For RbLiTa2O6 (Pmm2), the strain along [100] under uniaxial stress is varied until the volume per atom equals 12.89 Å³ within 0.01 Å³. All runs use PET-OMAD-S in UPET. Only the settings -1, 0, +1 and +2 % can be used for runs.

At +1 %, the first result is 12.80 Å³. The value so far is too low. Since stretching a crystal usually gives it more volume, +2 % was run next. It gave 12.88 Å³. This is close enough to the target. The search was completed in two runs.